Finding the biaxial strain in the (0001) plane that gives NiRu (R-3m) a chosen density

For NiRu (R-3m), the density should reach 11.548 g/cm³, within 0.020 g/cm³. The biaxial strain in the (0001) plane needed is found with LDA in Quantum ESPRESSO. Calculations are available only at -1.6, -0.8, 0, +0.8 and +1.6 %.

The search starts at +0.8 %, which gives 11.167 g/cm³. The value so far is too low. Since stretching a crystal usually lowers its density, the next setting is 0 %, which gives 11.294 g/cm³. By a straight line through the last two points the target lies at about -1.60 %. The run at -1.6 %, nearest to it, gives 11.544 g/cm³. That is close enough to 11.548 g/cm³. The search needed three runs in all.